Looking among 11 crystals with the cubic perovskite structure for a mean nearest-neighbour distance of 3.1667 Å within 0.0400 Å. Mean nearest-neighbour distance is calculated for one candidate at a time, with SevenNet-0 in SevenNet 0.13.0. Candidates and their known mean atomic mass:

| candidate | mean atomic mass (u) |
|---|---|
| RbEuCl3 | 68.8 |
| CsSrH3 | 44.7 |
| LaFeO3 | 48.6 |
| CsPbI3 | 144.2 |
| BaTaO3 | 73.3 |
| BaRuO3 | 57.3 |
| LaAlO3 | 42.8 |
| GeSnO3 | 47.9 |
| CsSnF3 | 61.7 |
| CsSnBr3 | 98.3 |
| CsTlBr3 | 115.4 |

The choice is guided by earlier results for crystals with the cubic perovskite structure: where the mean atomic mass is higher, the mean nearest-neighbour distance is mostly larger.

1. Start with RbEuCl3. Its mean nearest-neighbour distance is 3.0549 Å.
2. The value lies below the target, and a candidate with a higher mean atomic mass is taken: BaTaO3 (73.3 u), which gives 2.2407 Å.
3. BaTaO3 moved away from the target, against the rule of thumb, so mean atomic mass is not all that counts. The search continues. Since the result is too low, CsPbI3 is chosen next for its higher mean atomic mass (144.2 u). Its calculation yields 3.4634 Å.
4. Linear estimate from the last two results: mean atomic mass about 127.0 u. Closest remaining is CsTlBr3, at 115.4 u, giving 3.1815 Å.

Done: CsTlBr3 gives 3.1815 Å, in four runs.